### Controlling the volume per atom of ZrS2 (CdI2 type) with the strain along [1-100] under uniaxial stress

The question is at which strain along [1-100] under uniaxial stress the volume per atom of ZrS2 (CdI2 type) reaches 22.391 Å³, within 0.010 Å³. I answered it with rev-vdW-DF2 calculations in VASP 6.6.1. We can run the calculations at 0, +0.5, +1 and +1.5 % and at no other setting.

A first calculation at +0.5 % returns 22.457 Å³. So far the value is too high. The next setting follows from the fact that stretching a crystal usually gives it more volume, which points to 0 %. Its result is 22.386 Å³. The value is acceptably close to 22.391 Å³, so no further runs are needed. An interpolation between the runs puts the exact value of 22.391 Å³ at roughly +0.035 %.